Goal: among 10 crystals of three elements, find one with an effective hole mass of 0.230 mₑ within 0.050 mₑ. Each candidate is calculated in turn with r2SCAN using GPAW 26.7.0. Relaxation of the structures had been done with PBEsol ahead of these runs.

Listed below is the band gap for each candidate, taken from earlier calculations.

```
candidate,band gap (eV)
In4AsP3 (Cm),0.80
InAlN2 (P3m1),1.37
Al2InP3 (I-4m2),1.89
RbAuSe (Cmcm),2.15
AlGa2As3 (P3m1),1.31
GaInN2 (I-42d),0.86
BaNaAs (P-6m2),0.46
Ga2InP3 (I-4m2),1.70
YTaO4 (I-4m2),3.06
GeSnO4 (I4_1md),1.73
```

Guiding the choice is a trend from earlier results for crystals of three elements: those with a larger band gap mostly have a larger effective hole mass.

The first candidate is YTaO4, and its effective hole mass comes out as 2.812 mₑ. Above target, so the search moves to a smaller band gap: GaInN2 at 0.86 eV gives 0.240 mₑ. This is the crystal that was looked for. It meets 0.230 mₑ, and the search needed two runs.